### Determination of the share of As replaced by Sb at which CdSiAs2 (I-42d) attains a prescribed lattice parameter a

Calculations with r2SCAN, performed in VASP 6.6.1, are used to find the share of As replaced by Sb that brings the lattice parameter a of CdSiAs2 (I-42d) to 6.25 Å within 0.02 Å. Only the settings 0, 25, 50, 75 and 100 % could be sampled in the runs.

Starting at 25 %, the calculation yields 6.03 Å.

With the value too low and the direction of change not yet known, a second setting, 50 %, is tried. This gives 6.14 Å.

A linear estimate from the last two runs places the target at about 75 %. The calculation is therefore performed at 75 %, the closest available setting, and yields 6.25 Å.

The result therefore agrees with the target of 6.25 Å within the tolerance, so no further runs were made. In total, three runs were required.